### Search among films with (100) faces that contain tellurium for a target electron affinity

Among 13 films with (100) faces that contain tellurium, we looked for an electron affinity of 4.6 eV to within 0.1 eV, calculating one candidate at a time with r2SCAN in VASP. All calculations started from structures that had been relaxed with PBE. The band gap of each candidate was already known from earlier calculations and is listed below.

| candidate | crystal structure | film | band gap (eV) |
|---|---|---|---|
| RuTeSe(100) | Pmn2_1 | 9.8 Å | 0.20 |
| Cd3TeSeS(100) | Imm2 | 4.4 Å | 1.97 |
| SrCdGeTe4(100) | – | 13 Å, Te at the surface | 0.85 |
| InTe(100) | I4/mcm | 12.9 Å | 0.57 |
| Pb3TeSe2(100) | Immm | 12.8 Å | 1.32 |
| AgInTe2(100) | P-42_1m | 14.7 Å | 1.12 |
| RbCuTe(100) | P4/nmm | 11.8 Å | 0.97 |
| Sc2GeTe2Se2(100) | Imm2 | 8.6 Å | 0.69 |
| Pd2TeSe3(100) | P2_1 | 6.1 Å | 0.88 |
| Cd3Hg2Te4Se(100) | I-4m2 | 7.0 Å | 1.26 |
| Mg5Te2S3(100) | I-4m2 | 8.6 Å | 2.68 |
| Sr3Cd3Ge3Te8Se4(100) | – | 13 Å, Se at the surface | 0.97 |
| CaHfTeO2(100) | I4mm | 7.6 Å | 1.38 |

Earlier results for films with (100) faces that contain tellurium showed that those with a larger band gap mostly have a smaller electron affinity. This guided the choice of candidates.

1. The first candidate was RbCuTe(100), and its electron affinity came out as 1.9 eV.
2. Too low. The next candidate, RuTeSe(100), had a smaller band gap of 0.20 eV and came out at 4.8 eV.
3. Too high. The next candidate, Sc2GeTe2Se2(100), had a larger band gap of 0.69 eV and came out at 4.0 eV.
4. Following a straight line through the last two points, we aimed for a band gap of about 0.32 eV. The nearest remaining crystal, InTe(100) at 0.57 eV, gave 4.6 eV.

This was the crystal we were looking for, so the search ended after four runs.